The question here is at which biaxial strain in the (001) plane the in-plane stress of SiO2 (I-42d) reaches 0.7 GPa, within 0.1 GPa. We answer it with Tersoff calculations in LAMMPS 22 Jul 2025. You can choose from -2, -1, +1 and +2 %. Other settings cannot be run.

Our first setting is +2 %, which gives 1.4 GPa. The current result is too high. It is known that more stretching needs more tensile stress, so the search continues with -1 %. This gives -0.7 GPa. A linear estimate from the last two runs suggests +1.0 %. The nearest setting on offer is +1 %, and it gives 0.7 GPa. Since the value is within the tolerance, the workflow stops at this point.

Here is the full list of runs described above, from first to last.

```
strain (%)  in-plane stress (GPa)
2                             1.4
-1                           -0.7
1                             0.7
```